Locating a target effective hole mass among crystals that contain aluminium

Among 16 crystals that contain aluminium, one with an effective hole mass of 0.51 mₑ, within 0.02 mₑ, is sought. Candidates are calculated one at a time with r2SCAN+D3(BJ) in GPAW. Structural relaxation had been carried out separately, with r2SCAN. The minimum direct gap of each candidate, known from earlier calculations, is listed below.

```
candidate	structure	minimum direct gap (eV)
Al5As3P2	Imm2	1.80
Zn2Al3InO8	R-3m	3.62
Al2Ga4As3P3	Pm	1.71
Al3As2P	P3m1	2.75
AlGa2In3P6	Cm	1.41
Al3As2P	I-4m2	2.19
AlAuSe2	I-42d	0.63
Al2SbAs	P3m1	0.88
AlGaIn2As4	Cm	0.71
AlGaIn2P4	Cm	1.67
AlGaIn2Sb4	Cm	0.38
Al2Ga4As3P3	P3m1	1.28
Al6SbAs3P2	P3m1	0.95
AlGa5N6	R3	2.87
ZnAlAsS	R3m	1.81
AlGaIn2N4	Cm	1.13
```

The choice is guided by earlier results for crystals that contain aluminium, in which the effective hole mass is mostly larger where the minimum direct gap is larger. For AlGaIn2As4, the first candidate, the effective hole mass comes out as 0.12 mₑ. The result is too low, which points to a larger minimum direct gap. The next candidate is therefore AlGaIn2P4, with a minimum direct gap of 1.67 eV, and it gives 0.24 mₑ. Since the result is too low, Al3As2P (P3m1) is taken next, with its larger minimum direct gap of 2.75 eV. It gives 0.30 mₑ. This result is too low, so a crystal with a larger minimum direct gap is taken next: AlGa5N6, with a minimum direct gap of 2.87 eV. It gives 0.50 mₑ. This is the crystal in question, and no further candidates need be examined.